Finding the biaxial strain in the (0001) plane that gives In2SbAs (R3m) a target density

We look for the biaxial strain in the (0001) plane at which In2SbAs (R3m) has a density of 5.163 g/cm³, within 0.020 g/cm³, and run PET-OMat-S calculations in UPET to find it. A run is possible at -2.4, -1.2, 0, +1.2 and +2.4 %, and at no setting in between or beyond.

The first run, at −1.2 %, gives 5.437 g/cm³. Because the value is too high and stretching a crystal usually lowers its density, the search chooses +1.2 % next. That run returns 5.257 g/cm³. The last two runs, joined by a straight line, point to about +2.5 %. The closest available setting, +2.4 %, gives 5.163 g/cm³. With this result inside the tolerance, the search is complete.

All runs mentioned above appear in the table below, from first to last.

```
strain (%)  density (g/cm³)
−1.2                  5.437
1.2                   5.257
2.4                   5.163
```